We want to find the share of Li replaced by Na at which LiLuRhSb (F-43m) has a band gap of 0.61 eV, within 0.03 eV. The runs are done with HSE06, using VASP 6.6.1. Before these calculations, the structures had been relaxed with a different method, r2SCAN. We should keep in mind that runs can only be made at the following settings: 0, 33.3, 66.7 and 100 %.

At 33.3 %, the starting point, the result is 0.81 eV.
That is too high, and from one run we cannot tell which way to go. So we try 100 % as well, which gives 0.30 eV.
A straight line through the last two runs reaches the target at about 59 %. The nearest available setting is 66.7 %, and it gives 0.59 eV.
This result is within the tolerance, so the search is finished.

The table below lists every run described above, in the order in which they were made.

```
share replaced (%)  band gap (eV)
33.3                         0.81
100                          0.30
66.7                         0.59
```